For AlGa5N6 (P31m), the biaxial strain in the (0001) plane is sought at which the mean nearest-neighbour distance equals 1.9541 Å within a tolerance of 0.0010 Å. The calculations are done with PET-OMat-S in UPET. Runs are possible at 0, +1.5, +3 and +4.5 %, and at no intermediate or other setting.

The initial calculation at 0 % yields 1.9392 Å. With the value too low, the choice of the next setting follows from physics: stretching a crystal usually moves its atoms apart. The run at +1.5 % gives 1.9537 Å. The result agrees with the target of 1.9541 Å within the tolerance, so the search is complete after two runs.